There are 13 crystals that contain indium to choose from, and the aim is a density of 7.75 g/cm³, within 0.20 g/cm³. Each candidate's density is computed separately at the PBE level in VASP.

The following table lists the known mean atomic mass of all candidates.

```
candidate    structure  mean atomic mass (u)
GaInSbN3          I4mm                    58
In3PN2              Cm                    67
In3Ag2           P-3m1                   112
In3Pt2Sn           R3m                   142
In4BAsP4          Imm2                    67
GaIn2BP4         P-4m2                    54
LiInS2           I-42d                    46
In2AuSb2         P-3m1                   134
GaIn2B2Sb5        Imm2                    93
Al2GaInN4        P-4m2                    37
GaIn2Sb2As        P3m1                   103
MgAlIn3CdS8        R3m                    55
YAl2InO6            R3                    35
```

In earlier results for crystals that contain indium, the mean atomic masses and densities have mostly risen together, a higher mean atomic mass usually meaning a higher density. The selection follows this pattern. The calculation for In3PN2, the first candidate, yields 5.82 g/cm³. Being too low, the result points towards a higher mean atomic mass. The choice falls on GaIn2Sb2As (103 u), which gives 5.33 g/cm³. The result for GaIn2Sb2As has moved away from the target, contrary to the rule of thumb, so the mean atomic mass is evidently not all that matters. The search continues nonetheless. As the result falls short of the target, the next candidate should have a higher mean atomic mass. In3Pt2Sn, with 142 u, yields 10.34 g/cm³. The two most recent results, taken as lying on a straight line, indicate a mean atomic mass of approximately 122 u. In3Ag2, with 112 u, is closest to this and yields 7.76 g/cm³. This is the crystal that was looked for, and no further candidates need be examined.